Sought is a crystal among 12 crystals that contain antimony whose minimum direct gap lies within 0.200 eV of 1.877 eV. Calculations use HSE06 in VASP 6.6.1, one candidate after another. The crystal structures were relaxed beforehand with another method, r2SCAN.

Each candidate's mean atomic mass is listed here:

| candidate | mean atomic mass (u) |
|---|---|
| Ga5SbAs2P2 (Imm2) | 68.22 |
| Al4SbAsP2 (I-42m) | 45.82 |
| Na3SbO4 (P-43n) | 31.84 |
| Na2Mg2SbP (P4mm) | 41.22 |
| Ga2InSbAs2 (Imm2) | 87.64 |
| TaFeSb (half-Heusler) | 119.52 |
| GaInSb2 (R3m) | 107.02 |
| Rb2Mg2SbP (P4mm) | 62.05 |
| Sr2Ca2BiSbO (I4mm) | 86.02 |
| K3SbO4 (P-43n) | 37.88 |
| In4SbAs3 (Cm) | 100.73 |
| Zn2Si2SbAsP2 (P1) | 55.70 |

Earlier results for crystals that contain antimony show that those with a higher mean atomic mass mostly have a smaller minimum direct gap. This guides the choice of the next candidate. The first candidate is K3SbO4, with a minimum direct gap of 4.471 eV. Since the value is too high, the search moves to a higher mean atomic mass. The choice is Ga2InSbAs2 (87.64 u), which gives 0.349 eV. From the last two results, a linear estimate points to a mean atomic mass of about 69.19 u. Of the remaining crystals, Ga5SbAs2P2, at 68.22 u, is nearest. It gives 1.327 eV. A straight line through the last two results puts the target at a mean atomic mass of about 57.30 u. Of the crystals left, Zn2Si2SbAsP2 comes nearest (55.70 u) and gives 1.499 eV. That is too low, so a crystal with a lower mean atomic mass comes next: Al4SbAsP2, with a mean atomic mass of 45.82 u. It gives 1.722 eV. The search therefore ends here, after five runs, with the crystal that reaches 1.877 eV.